### The volume per atom of Ta2Ni5Pd5 (Pmmm) as a function of strain along [010] under uniaxial stress

I sought the strain along [010] under uniaxial stress at which the volume per atom of Ta2Ni5Pd5 (Pmmm) comes to 13.45 Å³ with a tolerance of 0.01 Å³, running r2SCAN calculations in VASP at several settings. Calculations are available only at the following settings: -3, -2, -1 and 0 %.

I started the search at 0 %, where the value comes out as 13.48 Å³.
The value so far is too high. Since stretching a crystal usually gives it more volume, I move to -2 %, which gives 13.42 Å³.
A straight line through the last two runs reaches the target at about -1.0 %. The nearest available setting is -1 %, and there I obtain 13.45 Å³.
This meets the target of 13.45 Å³ within the tolerance, which concludes the search.